# Locating the share of S replaced by Se at which ZnHgSnS4 (I-4) attains a given volume per atom

We sought the share of S replaced by Se at which the volume per atom of ZnHgSnS4 (I-4) reaches 25.5 Å³ to within 0.2 Å³, using PET-OMAD-S calculations in UPET. Runs are available at 0, 25, 50, 75 and 100 % and at no other settings.

An initial calculation at 100 % returned 26.7 Å³. An extreme setting was used for the first run, and its value exceeded the target. The remaining candidates therefore all lay to one side of it. Moving to 75 % gave 26.0 Å³.

From a linear estimate through the last two runs, the target should be reached at roughly 57 %. At 50 %, the closest accessible setting, the value was 25.2 Å³. No setting met the tolerance. The target of 25.5 Å³ lies between the results for 50 % and 75 %, which are neighbouring settings, but neither result is close enough. The nearer of the two is 50 %, with 25.2 Å³, and linear interpolation between them places the target at about 59 %.